The question addressed here is which of 11 crystals that contain selenium reaches a band gap of 1.340 eV, with a tolerance of 0.050 eV. It is answered by calculating the band gap with PBE in GPAW 26.7.0, candidate by candidate. The structural parameters on which these values rest were obtained in an earlier relaxation with PBEsol. Each candidate is listed below with its previously known mean atomic mass.

| candidate | structure | mean atomic mass (u) |
|---|---|---|
| CdGePbSe4 | I-4 | 101 |
| BeCd3Se2S2 | Cmm2 | 71 |
| ScGaTl2Se4 | P2/m | 105 |
| Zn2CdSeS2 | P3m1 | 64 |
| Hg4Se3S | Pm | 134 |
| MgPbTeSe | R3m | 110 |
| Sn2Pb2Se3S | I4/mmm | 115 |
| Sn3PbSe8 | Cmmm | 100 |
| Hg2Pb2SeS3 | P3m1 | 124 |
| Ge3TeSeS | P3m1 | 76 |
| Cd6HgPbSe8 | Pm | 107 |

Among crystals that contain selenium, earlier results indicate that a higher mean atomic mass mostly goes with a smaller band gap. The choice of candidates follows this trend.

1. For the first candidate, Sn3PbSe8, the calculation yields 0.000 eV.
2. With the value too low, BeCd3Se2S2 is chosen next for its lower mean atomic mass of 71 u. The calculation returns 1.382 eV.

The result is within the tolerance, and the search ends with this crystal.